# Finding the biaxial strain in the (001) plane at which InHO2 (Pmn2_1) reaches a given mean nearest-neighbour distance

At which biaxial strain in the (001) plane does InHO2 (Pmn2_1) have a mean nearest-neighbour distance of 1.439 Å, within 0.001 Å? The calculations below, done with PBE in VASP, answer this. The setup allows runs at -3.6, -2.4, -1.2 and 0 % and at no other settings.

I started at 0 %, which gives 1.446 Å. The value so far is too high. Since stretching a crystal usually moves its atoms apart, the next run was -1.2 %, which gave 1.439 Å. This lies within the tolerance of the target, which ends the search.